# Substitution energy as a selection criterion for point defects in crystals that contain nitrogen

This section describes a search among 13 point defects in crystals that contain nitrogen for one whose substitution energy equals -2.036 eV, within 0.300 eV. Each candidate is calculated individually with SevenNet-0 in SevenNet 0.13.0.

For all candidates, the change in volume per atom has already been calculated. The values are collected below.

| candidate | crystal structure | defect | change in volume (%) |
|---|---|---|---|
| Ti2CN | Pmmn | O-doped, cell of 32 atoms | -0.067 |
| Hf3CN2 | P2/m | O-doped, cell of 24 atoms | 0.308 |
| Mg2AlIN2 | I-4m2 | Co-doped, cell of 30 atoms | -0.654 |
| Sc3In2N5 | Immm | Sn-doped, cell of 30 atoms | 0.786 |
| AlGaIn2N4 | P3m1 | Sn-doped, cell of 32 atoms | 2.171 |
| Al2In2PN3 | Pmm2 | Mg-doped, cell of 32 atoms | 0.844 |
| Hf3Ti3N4O6 | Amm2 | P-doped, cell of 48 atoms | 1.493 |
| ScInN2 | Pmn2_1 | O-doped, cell of 32 atoms | -0.469 |
| GaN | zinc blende | Si-doped, cell of 32 atoms | -0.319 |
| Sc3HfN4 | Pm-3m | O-doped, cell of 32 atoms | -0.240 |
| Al2GaN3 | Cm | Si-doped, cell of 36 atoms | -0.698 |
| TaNb2N3 | P-6m2 | C-doped, cell of 24 atoms | 0.506 |
| Al5GaN6 | P3m1 | Se-doped, cell of 48 atoms | 3.318 |

For point defects in crystals that contain nitrogen, previous results indicate that the substitution energy is mostly higher where the change in volume per atom is larger. The next candidate is chosen on this basis.

The first candidate is Mg-doped Al2In2PN3, whose substitution energy comes out as 0.378 eV. Since the result exceeds the target, the next candidate should have a smaller change in volume per atom. O-doped Sc3HfN4, at -0.240 %, is selected and yields -2.114 eV. This is the crystal that was sought, and the search concludes here.